Matching a wanted electron affinity within films that contain carbon

The aim is to find, among 15 films that contain carbon, one whose electron affinity comes to 4.550 eV, within 0.030 eV. I ran PBEsol in VASP 6.6.1 for one candidate at a time. All structures come from an earlier relaxation with PBE, and I used them as they were.

Here are the candidates with their band gap, as found in earlier calculations:

\begin{tabular}{lrrr}
\hline
candidate & crystal structure & film & band gap (eV) \\
\hline
Si4Ge2SnC3(11-20) & R3m & 3.5 Å & 0.6 \\
HfTi2Si3C6(010) & Cm & 14.5 Å & 0.5 \\
Si5Ge2C(100) & I-4 & 13.2 Å & 0.4 \\
BaCd2TeC(11-20) & P3m1 & 8.8 Å & 0.7 \\
LiBC5(010) & Amm2 & 7.6 Å & 0.6 \\
GePb2C(11-20) & R3m & 4.1 Å & 0.5 \\
Si6SnC(11-20) & R3m & 3.8 Å & 0.2 \\
GeSn2C(11-20) & P3m1 & 7.9 Å & 0.3 \\
SiGeC(11-20) & P3m1 & 10.0 Å & 0.2 \\
Al2CS(11-20) & R-3m & 6.4 Å & 0.4 \\
Al2TeC(11-20) & R3m & 7.3 Å & 0.8 \\
Si2GeC(11-20) & R3m & 3.4 Å & 0.6 \\
Si3Ge3SnC(010) & Cm & 3.8 Å & 0.7 \\
TiSiC2(10-10) & P6\_3mc & 14.0 Å & 0.5 \\
Si3C(11-20) & P3m1 & 6.8 Å & 0.2 \\
\hline
\end{tabular}

Among films that contain carbon, the earlier calculations mostly pair a larger band gap with a smaller electron affinity. I applied this rule only to films that contain carbon when choosing the next candidate. The search began with TiSiC2(10-10), which gave an electron affinity of 4.373 eV. Since the result was too low, the next candidate needed a smaller band gap. I chose Si5Ge2C(100), with 0.4 eV, and got 4.493 eV. Too low. I picked Si6SnC(11-20) next, with a smaller band gap of 0.2 eV, and obtained 4.533 eV. With this result within the tolerance, the search is over after three runs, and this is the crystal I was after.